For ZrTiGe2 (Pmmn), the pressure is sought at which a lattice parameter a of 3.79 Å is obtained, with a tolerance of 0.01 Å. All runs were carried out with PET-OMat-S in UPET. The set of settings for which runs are possible is limited to 0, 3, 6 and 9 GPa.

At 0 GPa, a value of 3.85 Å is obtained. Because pressure usually shortens the lattice parameters, and the current value is too high, the search was moved to 6 GPa. There, 3.80 Å was obtained. This is within the tolerance of the target, 3.79 Å, and the search was ended after two runs.